## Searching films that contain cadmium for a given work function

I searched 9 films that contain cadmium for a work function of 2.9 eV, with a tolerance of 0.1 eV, calculating one candidate at a time with PBE in the unnamed code.

Earlier calculations give the mean nearest-neighbour distance of each candidate, listed in the table below.

| candidate | crystal structure | film | mean nearest-neighbour distance (Å) |
|---|---|---|---|
| Cd2Ag15Pd3(100) | – | 10 Å, Cd at the surface | 2.8652 |
| Hf4CdPt(100) | C2/m | 11.5 Å | 2.8335 |
| Na2CdPb(110) | F-43m | 5.3 Å | 3.1082 |
| Mn3CdTe4(10-10) | P-3m1 | 11.0 Å | 2.8317 |
| CdSe(110) | – | 8 Å, Se at the surface | 2.6892 |
| CdAu3Sn2(10-10) | – | 12 Å, Cd at the surface | 2.8226 |
| MgIn3Cd2(10-10) | – | 10 Å, Cd at the surface | 3.0763 |
| Hf2Cd(001) | I4/mmm | 20.6 Å | 3.0737 |
| InCd2Te3(001) | – | 9 Å, Cd at the surface | 3.0440 |

For films that contain cadmium, earlier results show that those with a larger mean nearest-neighbour distance mostly have a smaller work function, so I used that to guide the choice.

First I calculated Cd2Ag15Pd3(100) and got 4.2 eV.

This is too high, so a crystal with a larger mean nearest-neighbour distance is next: Na2CdPb(110), with 3.1082 Å. It gives 2.8 eV.

That matches 2.9 eV, so this is the crystal I was after, found in two runs.